Calculations with r2SCAN in the unnamed plane-wave code are used to identify which of 15 crystals of space group C222 reaches a mean nearest-neighbour distance of 2.391 Å, within 0.040 Å, by taking the candidates one at a time.

Below, the candidates are listed together with their mean atomic mass, which is already known.

```
candidate	mean atomic mass (u)
Si2GeO6	25.0
ZrTaW2Si8	72.0
ZrHfGe2O8	45.2
ZrSi2O6	27.0
Ti3TaSi8	45.8
Ga2InP3	57.9
Cr2MoGe6	70.6
ZrTiSi3Ge	49.3
Zr2Ni2IrRuSi4	70.5
NbW2Si6	69.9
PdPtSn8	125.1
Zr3HfO8	48.3
Ti3SnO8	32.5
Al8Cu2AgAu	54.0
ZrTi3O8	30.2
```

In earlier results for crystals of space group C222, a higher mean atomic mass has mostly been accompanied by a larger mean nearest-neighbour distance. We use this trend to decide which of the candidates to examine.

For the first candidate, ZrHfGe2O8, the mean nearest-neighbour distance is found to be 1.922 Å. Because the last value is too low, the next candidate should have a higher mean atomic mass. ZrTaW2Si8, at 72.0 u, is chosen and yields 2.521 Å. From the last two points, a straight line reaches the target at a mean atomic mass of about 66.2 u. We therefore calculate NbW2Si6, whose mean atomic mass of 69.9 u is closest, and obtain 2.546 Å. NbW2Si6 brings the value further from the target, contrary to the guide. The mean atomic mass is therefore not all that counts, and the search continues. Since the value lies above the target, we turn to a crystal with a lower mean atomic mass, namely Ga2InP3 with 57.9 u, and obtain 2.401 Å. This crystal is therefore the one the search was looking for.